Out of 10 films with (0001) faces we seek one whose surface energy is 0.881 J/m² to within 0.070 J/m², computing the surface energy for one candidate at a time with r2SCAN in GPAW.

The mean nearest-neighbour distance of each candidate is known from earlier calculations and is listed in the table below.

```
candidate,crystal structure,film,mean nearest-neighbour distance (Å)
Zr(0001),P6/mmm,5.2 Å,2.8938
Li(0001),hcp,5.0 Å,2.9562
AgAu2(0001),CdI2 type,21.1 Å,2.9043
Te(0001),P3_121,6.0 Å,3.1041
Cu3Sn(0001),P6_3/mmc,4.3 Å,2.5933
LuAl3(0001),P6_3/mmc,9.2 Å,2.8229
Zr3Al(0001),P6_3/mmc,7.5 Å,2.9920
NbSi2(0001),P6_222,8.8 Å,2.5711
La(0001),hcp,8.9 Å,3.7113
Al(0001),P6_3/mmc,6.9 Å,2.8220
```

A guide for the search comes from earlier results for films with (0001) faces. Within this group, a larger mean nearest-neighbour distance mostly goes with a lower surface energy.

Candidate 1 is NbSi2(0001), giving 2.362 J/m². The value is too high, so the search turns to a larger mean nearest-neighbour distance: Te(0001), at 3.1041 Å, gives 0.288 J/m². Assuming a linear relation through the last two results, the target corresponds to a mean nearest-neighbour distance of about 2.9517 Å. The remaining candidate closest to this is Li(0001), with a mean nearest-neighbour distance of 2.9562 Å, and it yields 0.518 J/m². Joining the last two results by a straight line gives a mean nearest-neighbour distance of roughly 2.7228 Å for the target. The nearest candidate left is Al(0001) (2.8220 Å), and it gives 0.867 J/m². This value satisfies the tolerance, and the search among the crystals stops with this one.